### Finding the right pressure for a chosen Fermi velocity in Al2CoCu (P4/mmm)

At which pressure does the Fermi velocity of Al2CoCu (P4/mmm) reach 4.763 ×10⁵ m/s, within 0.020 ×10⁵ m/s? Calculations with PBEsol in Quantum ESPRESSO can answer this. The structures themselves were not relaxed here. That was done before, with PBE. Runs were possible at a fixed set of settings only. These were 0, 2, 4 and 8 GPa.

We start at 4 GPa. The result is 4.668 ×10⁵ m/s.
The result is below the target. We need a second point to learn the direction. At 0 GPa, we get 4.874 ×10⁵ m/s.
Draw a straight line through the last two points. It reaches the target near 2.2 GPa. At 2 GPa, the nearest option, the result is 4.773 ×10⁵ m/s.
The value is within the tolerance. No further runs are needed.

Below is a list of every run, from first to last.

| pressure (GPa) | mean Fermi velocity (×10⁵ m/s) |
|---|---|
| 4 | 4.668 |
| 0 | 4.874 |
| 2 | 4.773 |